A crystal with the target surface energy among films with (11-20) faces that contain ruthenium

Among 10 films with (11-20) faces that contain ruthenium, I searched for one with a surface energy of 2.25 J/m², to within 0.08 J/m², calculating candidates one by one with SevenNet-l3i5 in SevenNet.

From earlier calculations I already have the mean nearest-neighbour distance for every candidate, listed below.

| candidate | crystal structure | film | mean nearest-neighbour distance (Å) |
|---|---|---|---|
| PtRu(11-20) | WC type | 6.9 Å | 2.597 |
| CoRuSi2Sb2(11-20) | R3m | 6.2 Å | 2.414 |
| TiNbAl2Ru4(11-20) | R-3m | 6.4 Å | 2.568 |
| Al4CuRu(11-20) | R-3m | 6.1 Å | 2.473 |
| Al4CoRu(11-20) | R-3m | 4.0 Å | 2.345 |
| MgRuN2(11-20) | R3m | 4.9 Å | 1.878 |
| IrRu(11-20) | R-3m | 8.0 Å | 2.639 |
| CoRu(11-20) | R-3m | 7.7 Å | 2.470 |
| Ru(11-20) | hcp | 6.8 Å | 2.656 |
| RuMo(11-20) | WC type | 6.9 Å | 2.603 |

For films with (11-20) faces that contain ruthenium, earlier results suggest that the surface energy is mostly higher when the mean nearest-neighbour distance is larger. I pick the next candidate with this in mind.

I start with RuMo(11-20), which gives 2.64 J/m². That is too high, so I take a crystal with a smaller mean nearest-neighbour distance: Al4CuRu(11-20), with 2.473 Å. It gives 1.27 J/m². Drawing a straight line through the two most recent results, the target corresponds to a mean nearest-neighbour distance of roughly 2.566 Å. Of the candidates left, TiNbAl2Ru4(11-20) (2.568 Å) is nearest, and its result is 2.20 J/m². So this is the one, found after three runs.